**Finding a wanted band gap among crystals that contain phosphorus**

Which of 11 crystals that contain phosphorus has a band gap of 2.397 eV, within 0.070 eV? To answer this, the band gap is computed with HISS, using the unnamed code, for one candidate at a time. The crystal structures were relaxed beforehand with a different method, r2SCAN.

For all candidates, the mean atomic mass is available in advance, as shown below.

| candidate | structure | mean atomic mass (u) |
|---|---|---|
| Hf4BiAsP2 | P-6m2 | 132.5 |
| Al3InP4 | Amm2 | 40.0 |
| In6Sb5P | Pmm2 | 110.7 |
| Al2In2AsP3 | Amm2 | 56.4 |
| Al3SbAsP | P3m1 | 51.4 |
| In4As3P | P-43m | 89.4 |
| Y2CuPSe2 | I-4m2 | 71.7 |
| Al2In2SbP3 | Amm2 | 62.3 |
| BeAl2SiP4 | I-42m | 26.9 |
| MgCdPb2P4 | I-4 | 84.4 |
| Al2In2BiP3 | Amm2 | 73.2 |

In earlier results for crystals that contain phosphorus, those with a higher mean atomic mass mostly had a smaller band gap. The search relies on this trend when choosing candidates.

1. The calculation for Hf4BiAsP2, the first candidate, gives 0.000 eV.
2. Since the result is below the target, a crystal with a lower mean atomic mass is chosen next. This is Al3InP4, whose mean atomic mass is 40.0 u, and its result is 2.356 eV.

This is close enough to the target of 2.397 eV, and the search among the crystals ends here.